This section describes a search among 14 crystals that contain tellurium for a volume per atom of 24.747 Å³, with a tolerance of 0.400 Å³. Calculations are performed with PBE+D3(BJ) in VASP 6.6.1, one candidate at a time. For all candidates, the mean atomic mass is available in advance, as listed below.

```
candidate     structure  mean atomic mass (u)
Zn2Ge2Te3Se3         Cm                  89.6
ZrPt3Te3Se5        P3m1                 121.2
Ta2Mo2TeSe7        P3m1                 102.8
Mo4Te3S5             Cm                  77.2
W4As3Te2Cl3          Pm                 110.1
Zr2TeSe2S          P3m1                  83.3
PtSnTe2SeS         P3m1                 113.3
Bi4TeSe2           C2/m                 160.2
BiSb5Te6           P3m1                 131.9
Bi2Sb2Te3Se3         Pm                 128.1
GaAgTeSe            R3m                  96.0
AsPTe2Se            R3m                  88.0
ZrHf3Te3Se5          Pm                 117.0
MoTeS               R3m                  85.2
```

The choice of candidates is guided by earlier results for crystals that contain tellurium, in which a higher mean atomic mass mostly goes with a larger volume per atom. The search starts with Bi2Sb2Te3Se3, which gives 29.779 Å³. This result is above the target, so a crystal with a lower mean atomic mass is taken next: GaAgTeSe, whose mean atomic mass is 96.0 u. It gives 24.831 Å³. For GaAgTeSe, the calculated value of 24.831 Å³ is sufficiently close to the target, so no further candidates are needed.